To find which of 11 crystals that contain lutetium reaches a band gap of 3.87 eV within 0.08 eV, calculations with PBEsol in ABINIT are made candidate by candidate. Listed below is the formation energy of each candidate, taken from earlier calculations.

```
candidate  structure  formation energy (eV/atom)
KLuS2           R-3m                      -1.901
Lu3AlO6           Pm                      -3.171
LaLuAl2O6      I-42m                      -3.354
LaLuMgO4        I4mm                      -3.129
LuGa3O6           Cm                      -2.304
LuGaO3          Pnma                      -2.775
LuBO3           R-3c                      -3.126
LuScTa2O8         P2                      -3.292
LuInO3           R-3                      -2.580
LuNbSi2O8      I-4m2                      -2.986
Lu2Pd2Pb      P4/mbm                      -0.812
```

The choice is guided by earlier results for crystals that contain lutetium: in these, a higher formation energy mostly comes with a smaller band gap. First comes KLuS2, with a band gap of 2.11 eV. Since the result is too low, the next candidate has a lower formation energy. This is LuNbSi2O8, at -2.986 eV/atom, and it gives 2.87 eV. The value falls short, so the choice falls on a lower formation energy: LaLuAl2O6 (-3.354 eV/atom) yields 3.84 eV. The crystal thus meets the target within the tolerance, and the search ended.